### Screening films that contain tantalum for a chosen work function

Which of these 13 films that contain tantalum has a work function of 4.453 eV? We accept anything within 0.050 eV and check candidates one by one with r2SCAN calculations in the unnamed code. Here is the mean nearest-neighbour distance for each candidate, known from earlier calculations:

```json
[
  {"candidate": "HfTi2TaSi4(010)", "crystal structure": "–", "film": "10 Å, Hf at the surface", "mean nearest-neighbour distance (Å)": 2.48},
  {"candidate": "TaWSi4(010)", "crystal structure": "Cmmm", "film": "12.0 Å", "mean nearest-neighbour distance (Å)": 2.55},
  {"candidate": "Ta2Mo2CN(100)", "crystal structure": "I-4m2", "film": "8.7 Å", "mean nearest-neighbour distance (Å)": 2.10},
  {"candidate": "TaSi2(11-20)", "crystal structure": "P6_222", "film": "4.0 Å", "mean nearest-neighbour distance (Å)": 2.52},
  {"candidate": "Ta4NbC4(001)", "crystal structure": "I4/m", "film": "8.9 Å", "mean nearest-neighbour distance (Å)": 2.13},
  {"candidate": "TiTaSi2Ge2(100)", "crystal structure": "C2", "film": "4.2 Å", "mean nearest-neighbour distance (Å)": 2.52},
  {"candidate": "TiTa4Mo5(101)", "crystal structure": "P4/mmm", "film": "9.4 Å", "mean nearest-neighbour distance (Å)": 2.63},
  {"candidate": "Ta2AlC(10-10)", "crystal structure": "P6_3/mmc", "film": "13.3 Å", "mean nearest-neighbour distance (Å)": 2.31},
  {"candidate": "Ta5W4Mo(110)", "crystal structure": "P4/mmm", "film": "9.1 Å", "mean nearest-neighbour distance (Å)": 2.74},
  {"candidate": "TiTaNb2C4(110)", "crystal structure": "P4mm", "film": "4.4 Å", "mean nearest-neighbour distance (Å)": 2.13},
  {"candidate": "Ti2Ta3C5(110)", "crystal structure": "–", "film": "8 Å, Ti at the surface", "mean nearest-neighbour distance (Å)": 2.01},
  {"candidate": "HfTaNbC3(010)", "crystal structure": "Imm2", "film": "11.2 Å", "mean nearest-neighbour distance (Å)": 2.19},
  {"candidate": "TaNbAl6(010)", "crystal structure": "C2/m", "film": "5.7 Å", "mean nearest-neighbour distance (Å)": 2.70}
]
```

Earlier results give a useful rule for films that contain tantalum: where the mean nearest-neighbour distance is larger, the work function is mostly larger as well. We let this guide the choice.

We begin with TiTa4Mo5(101). The calculation gives 3.870 eV.

This is below the target. The next crystal is Ta5W4Mo(110), whose mean nearest-neighbour distance of 2.74 Å is larger. It gives 4.812 eV.

From the last two results, a straight line says we need a mean nearest-neighbour distance of roughly 2.70 Å. Among the remaining crystals, TaNbAl6(010) is nearest with 2.70 Å. Its result is 4.419 eV.

This result is close enough to 4.453 eV, which makes it the crystal we were after.